The band gap of B4AsN3 (Pmm2) depends on the biaxial strain in the (100) plane. Target: 2.01 eV, tolerance 0.03 eV. Each run is a GFN1-xTB calculation in tblite. Runs are possible at -0.5, 0, +0.5 and +1 % only.

Run 1 at 0 % gives 2.38 eV.

That is too high. One run does not show which way to go, so a second run is made at +1 %. It gives 2.02 eV.

The result is close enough to 2.01 eV. The search ends here, after two runs.